### Searching crystals that contain gallium for a target formation energy

Among 13 crystals that contain gallium, we search for one whose formation energy is -1.472 eV/atom within 0.090 eV/atom. The candidates are calculated one by one with SevenNet-0, using SevenNet.

We start from results that are already available. Earlier calculations give the following values of mean nearest-neighbour distance for the candidates.

```
candidate            mean nearest-neighbour distance (Å)
LuGa3O6 (Cm)                                      1.9071
LiGaS2 (R3m)                                      2.2741
Sc3GaInN5 (R3m)                                   2.2350
Sr2TaGaO6 (I4/m)                                  2.1283
GaP (zinc blende)                                 2.3848
AlGa2As2P (Pm)                                    2.4270
Sc3GaN4 (P4/mmm)                                  2.1894
Li3AlGa2O6 (C2/m)                                 2.0037
Al3GaAs3P (Cm)                                    2.4303
Ti2GaCo3 (P6_3/mmc)                               2.4754
AlGa2Sb2As (I-4m2)                                2.7759
GaBSb2 (R3m)                                      2.3848
Ga4AsP3 (P-43m)                                   2.3990
```

Earlier results for crystals that contain gallium show that those with a larger mean nearest-neighbour distance mostly also have a higher formation energy. We used this to guide the choice of candidates.

The search begins with GaP. Its formation energy is -0.423 eV/atom. Since the value is too high, the next choice is Sr2TaGaO6, with a smaller mean nearest-neighbour distance of 2.1283 Å. Its result is -2.795 eV/atom. A straight-line estimate through the latest two results gives a mean nearest-neighbour distance of about 2.2714 Å. Of the candidates not yet calculated, LiGaS2 lies nearest, at 2.2741 Å, and yields -0.915 eV/atom. The next candidate is chosen with a straight line through the last two results, which meets the target at a mean nearest-neighbour distance of about 2.2309 Å. This is closest to Sc3GaInN5 (2.2350 Å), which gives -1.115 eV/atom. To bring the value down, we take Sc3GaN4, which has a smaller mean nearest-neighbour distance (2.1894 Å). This gives -1.497 eV/atom. Since this crystal meets the target, we stop here.